Our question concerns AlAsO3 (R3m): for which pressure is its lattice parameter a equal to 5.2904 Å, within a tolerance of 0.0030 Å? We answer it by calculation, using VASP 6.6.1 with PBE. It should be kept in mind that runs are possible at 0, 1.5, 3, 4.5 and 6 GPa and at no other settings.

At 0 GPa, the calculated value is 5.3513 Å.
Our result is too high, and we use what is known to decide the next step. As pressure usually shortens the lattice parameters, the appropriate setting is 1.5 GPa. With it we obtain 5.3320 Å.
Assuming a straight line through the two most recent points, we expect the target at about 4.7 GPa. The run at 4.5 GPa, the nearest available setting, gives 5.2966 Å.
The last step went in the right direction but not far enough, so we go further, to 6 GPa. This gives 5.2804 Å.
At this stage we have tried the neighbouring settings 4.5 GPa and 6 GPa. The target of 5.2904 Å lies between their results, but neither falls within the tolerance, so the search stops here. The nearest result belongs to 4.5 GPa and equals 5.2966 Å. A linear estimate places the target at roughly 5.1 GPa.